At which share of Ir replaced by Ru does the density of Ir (fcc) come to 22.473 g/cm³, within 0.500 g/cm³? Calculations with PET-OMAD-S in UPET answer this. At present, the runs are limited to 0, 25, 50, 75 and 100 %.

The search opens with a run at 100 %, which gives 12.551 g/cm³.
A first run at the edge of the range gave a value that was too low. Because settings remain on one side only, 50 % is tried next. It gives 17.785 g/cm³.
Drawing a straight line through the last two results puts the target near 5 %. The closest setting on offer, 0 %, gives 22.744 g/cm³.
That result is close enough to 22.473 g/cm³, and the search stops after three runs.